**The shear modulus of crystals that contain calcium: locating a crystal with a wanted value**

The task is to find which of 11 crystals that contain calcium has a shear modulus of 115 GPa, within 4 GPa. For this, the shear modulus of one candidate after another is calculated with LDA, using VASP 6.6.1. The table below gives the volume per atom for each candidate, as obtained in earlier calculations.

```
candidate,volume per atom (Å³)
Ca2ZrSnO6 (P4/mmm),13.08
CaPd (CsCl type),19.98
BaCa2Sb2 (P-3m1),36.56
Ca2TaAlO6 (P4/mmm),11.27
CaMg4O5 (Immm),9.92
Ca2TeSe (P4/mmm),27.39
BaCaCl2F2 (P4mm),18.72
CaCdSi2O6 (C2/c),11.80
BaCa2As2 (P-3m1),31.02
BaCaSn2O6 (P4/mmm),13.21
Ca2Pt3O8 (R-3m),12.79
```

From earlier results it is known that, for crystals that contain calcium, the shear modulus is mostly lower when the volume per atom is larger. This rule, which is limited to crystals that contain calcium, is followed here. The search is started with Ca2ZrSnO6. Its shear modulus comes out as 90 GPa. This result is too low, so a crystal with a smaller volume per atom is chosen next: CaMg4O5, whose volume per atom is 9.92 Å³. It gives 116 GPa. The target, 115 GPa, is met within the tolerance, so the search ends with this crystal after two runs.